The question here is which of 12 crystals that contain chlorine has an elastic constant C11 of 135.96 GPa, within 4.00 GPa. We calculate the elastic constant C11 for one candidate at a time, using PET-OMAD-S+D3(BJ) in UPET. From earlier calculations, the formation energy of each candidate is already known. The values are listed below.

```
candidate	structure	formation energy (eV/atom)
Mg4AsCl5	P-62m	-1.50
CuCl	zinc blende	-0.38
BaCl2	fluorite	-2.73
YScCl6	R3	-2.33
CsRbSn2Cl6	P4/mmm	-1.54
Cs2Sn2Br3Cl3	P4mm	-1.51
Zn2PCl	P3m1	-0.37
Zn2NCl	P3m1	-0.34
KAuCl4	I4/mcm	-0.99
NaLiCl2	P4/mmm	-1.92
Ca2BrCl3	P-6m2	-2.28
Zn2NCl	R3m	-0.34
```

Earlier results for crystals that contain chlorine show that those with a higher formation energy mostly also have a higher elastic constant C11. We used this to guide the choice of candidates.

Our first candidate, CsRbSn2Cl6, gives an elastic constant C11 of 64.11 GPa.

The result is below the target. We therefore pick Zn2NCl (P3m1), whose formation energy is higher at -0.34 eV/atom, and obtain 138.30 GPa.

This is within the tolerance of the target value, so this crystal is the one we wanted and no further candidates need to be checked.